Target: a mean nearest-neighbour distance of 1.9283 Å for Ga2PbO4 (Cc), with a tolerance of 0.0005 Å. We vary the biaxial strain in the (001) plane and calculate each case with PBE in VASP 6.6.1. The settings we can actually compute are -1.5, -0.75, 0, +0.75 and +1.5 %, and no others.

Starting from 0 %, we obtain 1.9259 Å. The value so far is too low. Since stretching a crystal usually moves its atoms apart, the next setting to try is +1.5 %, and it gives 1.9314 Å.

A linear estimate through the last two runs points to about +0.65 %. We run the nearest setting, +0.75 %, and obtain 1.9286 Å. That is within the tolerance, so the search stops here.